Goal: the pressure at which KLiTe2 (P6_3/mmc) has a density of 4.089 g/cm³, within 0.050 g/cm³. Calculations with PBEsol in VASP 6.6.1. Runs are possible only at 0, 1.5, 3 and 6 GPa.

Run 1, at 0 GPa, gives 3.679 g/cm³. Because pressure raises the density and the current value is too low, 1.5 GPa is tried next. It gives 3.954 g/cm³.

The last step helped but fell short, so 3 GPa is next, giving 4.183 g/cm³. Between 1.5 GPa and 3 GPa the result crosses the target of 4.089 g/cm³, but both miss the tolerance, and there is no setting between them. Best result: 4.183 g/cm³, for 3 GPa. A straight line between the two reaches the target near 2.4 GPa.